## Setting the ionisation energy of Li2BrCl (P3m1) by varying the thickness of a film with (11-20) faces

Which thickness of a film with (11-20) faces gives Li2BrCl (P3m1) an ionisation energy of 7.166 eV, within 0.005 eV? We address this with PBEsol calculations in GPAW. Calculations are available only at 4, 8, 12 and 16 Å.

At 4 Å, the first calculation yields 7.469 eV. At the edge of the available range, the first setting gives a value above the target. The search is thus restricted to one side. Setting 8 Å is tried next and yields 7.229 eV. The last step approached the target without reaching it. We push on to 16 Å and obtain 7.165 eV. The search is complete after three runs, as this result lies within the tolerance.